**Determination of the strain along [100] under uniaxial stress that yields a target transverse strain in Cd5HgSe6 (Cm)**

At which strain along [100] under uniaxial stress does the transverse strain of Cd5HgSe6 (Cm) attain 0.95 %, within a tolerance of 0.09 %? This question is addressed by SevenNet-l3i5+D3(BJ) calculations in SevenNet. Runs could be performed exclusively at -2.4, -1.2, +1.2 and +2.4 %, and no intermediate settings were considered.

At +2.4 %, the first result is -0.93 %. The value obtained so far is too low. Since a crystal that is stretched in one direction usually shrinks across it, the next run used -1.2 %, which gave 0.46 %. A linear estimate based on the last two runs places the target near -2.5 %. The closest available setting is -2.4 %, which yields 0.92 %. The result agrees with the target of 0.95 % within the tolerance, which concludes the search.